At which biaxial strain in the (11-20) plane does the density of GaInSb2 (R3m) reach 5.476 g/cm³, within 0.010 g/cm³? Calculations with PET-OMat-S in UPET 0.3.1 are used to answer this question. Within this study, a crystal can be computed at -2, -1, 0, +1 and +2 % only.

The search begins at 0 %, where the result is 5.334 g/cm³. It is well established that stretching a crystal usually lowers its density. As the current result was too low, the setting −1 % was the sensible next choice, and it returned 5.404 g/cm³. A linear estimate from the two most recent results points to roughly −2.0 %. The closest setting that can be used is −2 %, and it yields 5.476 g/cm³. That is close enough to the target of 5.476 g/cm³, so the search stops after three runs.